Finding the biaxial strain in the (0001) plane that gives TaNbP2 (P-6m2) a chosen volume per atom

The task is to find the biaxial strain in the (0001) plane at which TaNbP2 (P-6m2) has a volume per atom of 16.583 Å³. A result within 0.030 Å³ counts. We use PET-OMat-S in UPET 0.3.1. Our choice is limited to 0, +0.75, +1.5 and +2.25 %. Any other setting is outside what we can compute.

Run one, at 0 %, gives 16.072 Å³. Physics tells us that stretching a crystal usually gives it more volume. The value is too low, so we step to +1.5 %. The result is 16.413 Å³.

Fit a straight line to the last two points. The target falls at roughly +2.25 %. So we run at +2.25 %, the nearest setting. We get 16.575 Å³. This is close enough to the target of 16.583 Å³. We stop here.

Here is the full list of runs. The order is the order of calculation.

\begin{tabular}{lr}
\hline
strain (\%) & volume per atom (Å³) \\
\hline
0 & 16.072 \\
1.5 & 16.413 \\
2.25 & 16.575 \\
\hline
\end{tabular}